### Matching a desired band gap within a set of crystals of three elements

We look for a crystal among 9 crystals of three elements whose band gap is 1.22 eV, to within 0.10 eV. Each candidate is calculated in turn with r2SCAN0, using VASP 6.6.1. The geometries were taken from an earlier relaxation with PBE+D3(BJ).

The following table lists the candidates together with their known mean atomic mass.

```
candidate  structure  mean atomic mass (u)
BiSb3Te6          Pm                 134.0
CdH2O2         P-3m1                  29.3
W2SeS3          P3m1                  90.5
AlBAs2         P-6m2                  46.9
BiSbTe3         P2/m                 142.7
Bi2Te2Se         R3m                 150.4
BiSbS3           R3m                  85.4
AlBN2          P-6m2                  16.5
BiSbTe3          R3m                 142.7
```

In earlier results for crystals of three elements, crystals with a higher mean atomic mass were mostly found to have a smaller band gap. This is taken into account when selecting the next candidate. Starting with BiSbTe3 (R3m), we obtain a band gap of 0.90 eV. To bring the value up, we go to a lower mean atomic mass. The candidate BiSb3Te6, at 134.0 u, gives 1.19 eV. Since this is within the tolerance of the target, no further crystals need to be examined.